Calculations with r2SCAN in VASP were used to find the thickness of a film with (100) faces at which the band gap of LaHS (P4/nmm) came to 1.69 eV, to within 0.10 eV. Runs were available for 4.1, 8.1, 12.2 and 16.3 Å, and only for these.

Starting at 4.1 Å, the calculation returned 2.89 eV. With the first run at the end of the range and its value too high, only one direction was left to search. The run at 8.1 Å followed and returned 1.67 eV. Since this met the target within the tolerance, the search was complete after two runs.